Among 11 crystals of three elements, a Debye temperature of 440 K (tolerance 20 K) is sought. Each candidate is calculated in turn with MACE-MPA-0 using MACE 0.3.16. The table below lists the mean atomic mass already known for each candidate.

\begin{tabular}{lr}
\hline
candidate & mean atomic mass (u) \\
\hline
Co3Ni3N2 (P312) & 48 \\
Si6SnC (Pm) & 37 \\
Rb4GeO4 (P-1) & 53 \\
AlIn6As7 (Cm) & 89 \\
MnP2O6 (P-31m) & 24 \\
Sc2Si2O7 (C2/m) & 23 \\
MgZn5O6 (P3m1) & 37 \\
SrMgS2 (R-3m) & 44 \\
ZrTi5N6 (C2/m) & 35 \\
TiTaGe (P-62m) & 100 \\
CaGeO3 (cubic perovskite) & 32 \\
\hline
\end{tabular}

Earlier results for crystals of three elements show that those with a higher mean atomic mass mostly have a lower Debye temperature. This guides the choice.

The search starts with Rb4GeO4, which gives 179 K. The value is below the target, so Sc2Si2O7 comes next. Its mean atomic mass, 23 u, is lower, and its result is 680 K. To bring the value down, SrMgS2 is taken next, with a higher mean atomic mass of 44 u. It gives 372 K. Since the value is below the target, a candidate with a lower mean atomic mass follows: Si6SnC, at 37 u. Result: 440 K. This crystal meets the criterion, so no further candidates are checked.